## Looking through crystals that contain oxygen to match a required band gap

I wanted to find out which of 10 crystals that contain oxygen had a band gap of 3.22 eV, within 0.10 eV. The candidates were calculated one at a time with rev-vdW-DF2 in Quantum ESPRESSO. The following table gives the mean nearest-neighbour distance of the candidates, which had been calculated earlier.

```
candidate	structure	mean nearest-neighbour distance (Å)
Ge2Sb2O5	P-3m1	2.30
W3Se4O5	Amm2	2.03
Pb3P2O8	R-3m	1.76
WGeO4	P4/mmm	2.10
MgGe3O4	Amm2	1.99
NiO2	CdI2 type	1.88
RuBiO3	P4mm	2.07
NiSO	R3m	2.05
WO2F2	Cmcm	1.82
GeO	Pmn2_1	1.94
```

Earlier results for crystals that contain oxygen showed that those with a larger mean nearest-neighbour distance mostly had a smaller band gap, and this was used to guide the choice of candidates.

First, GeO was calculated, giving a band gap of 1.22 eV. The value was too low. The next candidate therefore had a smaller mean nearest-neighbour distance: Pb3P2O8, with 1.76 Å, which gave 3.29 eV. This matched the target of 3.22 eV, and the search was stopped.